We determine the biaxial strain in the (0001) plane at which the mean nearest-neighbour distance of Si3Ge3N8 (P-6) reaches 1.7320 Å to within 0.0030 Å, using PET-MAD-S 1.6+D3(BJ) calculations performed with UPET. The available runs are restricted to settings of -3, -1.5, 0, +1.5 and +3 %.

The first run, at +1.5 %, gives 1.7694 Å. The value obtained so far is too high. Since stretching a crystal usually moves its atoms apart, the next run used -1.5 %, which gave 1.7439 Å. A linear estimate from the last two runs gives about -2.9 %. The nearest setting that can be used is -3 %, yielding 1.7307 Å. This value lies within the tolerance, and the search therefore ends after three runs.